# The lattice parameter c of VWC2 (Pmm2) as a function of share of C replaced by B

The question for VWC2 (Pmm2) is at which share of C replaced by B its lattice parameter c reaches 4.9551 Å, within 0.0040 Å. We answer it with PBEsol calculations in GPAW 26.7.0. The calculations can only be run at the following settings: 0, 6.25, 12.5 and 25 %.

The first run, at 0 %, gives 4.9305 Å. Since the first run, made at the end of the range, gave a value that was too low, every setting that could raise it lies on the same side. We take 12.5 % next and find 4.9438 Å. A linear estimate based on the last two runs places the target at roughly 23.1 %. At 25 %, the closest setting we can use, the result is 4.9626 Å. No setting meets the tolerance. The target of 4.9551 Å falls between the results for the neighbouring settings 12.5 % and 25 %, and there is no setting between these two to try. Of the two, 25 % comes closer, giving 4.9626 Å. Interpolating linearly, we would expect the target near 20.0 %.